Let's find the share of V replaced by Ta at which the volume per atom of V (bcc) hits 13.026 Å³, within 0.200 Å³. We use VASP with PBEsol for each run. The settings we can run are 0, 25, 50, 75 and 100 %, and those are the only ones available to us.

Starting at 50 %, we get 15.357 Å³.
The value is above the target, and one point doesn't show us the direction. A second run at 100 % gives 17.672 Å³.
That made things worse, which tells us to go the other way. At 25 % we get 14.195 Å³.
The direction was right, the step was too small. So we continue to 0 % and get 12.957 Å³.
This result is close enough to the target of 13.026 Å³, which ends the search.